The pressure is varied until the change in volume per atom of ScNiSb (half-Heusler) lies within 0.300 % of -7.684 %. The change in volume per atom is obtained with PET-OMat-S in UPET 0.3.1. Only the settings 2.5, 5, 7.5 and 10 GPa are available for calculation.

Starting at 5 GPa, the result is -4.017 %.

This value is too high. One run does not show which way to move, so a second run is made at 2.5 GPa. It gives -2.121 %.

Drawing a straight line through the last two runs gives about 9.8 GPa. At 10 GPa, the nearest available setting, the result is -7.725 %.

This run at 10 GPa gives -7.725 %, which meets the target of -7.684 %. The search took three runs.